The density of Sr2TiSnO6 (P4/mmm) should reach 5.95 g/cm³, within 0.01 g/cm³. The pressure needed for this is found from r2SCAN calculations in VASP 6.6.1. Calculations are available only at the following settings: 0, 2, 4 and 8 GPa.

The search begins at 0 GPa, with a result of 5.71 g/cm³. The result is too low, and because pressure raises the density, the next setting is 4 GPa. It yields 5.84 g/cm³. A straight line through the last two runs reaches the target at about 7.4 GPa. The nearest available setting, 8 GPa, gives 5.95 g/cm³. The target of 5.95 g/cm³ is thus met within the tolerance, and the search stops here.

The runs appear in the table below in the order in which they were carried out.

```json
[
  {"pressure (GPa)": 0, "density (g/cm³)": 5.71},
  {"pressure (GPa)": 4, "density (g/cm³)": 5.84},
  {"pressure (GPa)": 8, "density (g/cm³)": 5.95}
]
```